This section looks for the biaxial strain in the (001) plane at which the density of HfNbO4 (P-4m2) is 8.34 g/cm³, within 0.03 g/cm³. All runs use PET-MAD-S 1.6 in UPET. Calculations can be carried out only at the following settings: -2, -1, 0, +1 and +2 %.

A first run at 0 % yields 8.62 g/cm³. Because stretching a crystal usually lowers its density, a value that is too high indicates which side to search next. The choice is +1 %, giving 8.49 g/cm³. Drawing a straight line through the last two results points to about +2.2 %. At +2 %, the nearest setting available, the result is 8.36 g/cm³. Here the result falls within the tolerance, which concludes the search.